### A wanted in-plane stress for MgZnO2 (P-4m2) by adjusting the biaxial strain in the (001) plane

The question is which biaxial strain in the (001) plane gives MgZnO2 (P-4m2) an in-plane stress of 0.7 GPa, with a tolerance of 0.1 GPa. optB88-vdW calculations in SIESTA settle it. Only the settings -1.5, -0.75, +0.75 and +1.5 % are available for calculation, and no values in between can be run.

Starting at −1.5 %, the result is −1.4 GPa.

It is known that more stretching needs more tensile stress. Because the current value is too low, the next run used +0.75 % and obtained 0.7 GPa.

That result is within the tolerance, and the search stops after two runs.